Goal: find the strain along [1-100] under uniaxial stress at which the uniaxial stress of AlB5N6 (P3m1) is -6.897 GPa, give or take 1.000 GPa. The calculations are done with PET-OMat-S+D3(BJ) in UPET. The available settings are -2, -1, +1 and +2 %, and no others can be run.

Our first run is at -2 %, with a result of -14.418 GPa. So far the result is too low. The physics helps here: more stretching needs more tensile stress. Following that, we go to +1 %, which gives 6.969 GPa. A linear estimate based on the last two runs lands at about -0.9 %. The run at the nearest setting, -1 %, gives -7.129 GPa. With that, the result is inside the tolerance and no further runs are needed.